# Tuning the volume per atom of YGaInN3 (C2/m) by adjusting the pressure

The aim here is to find the pressure at which YGaInN3 (C2/m) has a volume per atom of 12.753 Å³, give or take 0.040 Å³, using calculations with MACE-MPA-0 in MACE. The calculations can only be run at a fixed set of settings, however: 0, 3, 6 and 12 GPa.

At 12 GPa, the starting point, the result is 11.897 Å³. Because pressure lowers the volume per atom, a value that is too low points towards 3 GPa. Running that setting yields 12.485 Å³.

If the last two results are joined by a straight line, the target lies at about -1.1 GPa. The nearest setting available, 0 GPa, gives 12.732 Å³. That lies within the tolerance, and no further runs are needed.